## Adjusting the pressure to set the volume per atom of LaSc2AlO6 (R3)

The question was at which pressure the volume per atom of LaSc2AlO6 (R3) would reach 11.625 Å³, within 0.040 Å³. Calculations with MACE-MPA-0 in MACE were used to answer it. Calculations could be performed at 0, 3, 6, 9 and 12 GPa, and at these settings alone.

A first run was made at 0 GPa. It gave 12.244 Å³.

The value obtained so far was too high. Since pressure lowers the volume per atom, the next run used 6 GPa, which gave 11.798 Å³.

A straight line through the last two runs reached the target at about 8.3 GPa. The nearest available setting was 9 GPa, which gave 11.607 Å³.

This lay within the tolerance of the target, and the search ended there after three runs.

The following table gathers all the runs in the order in which they were made.

```
pressure (GPa),volume per atom (Å³)
0,12.244
6,11.798
9,11.607
```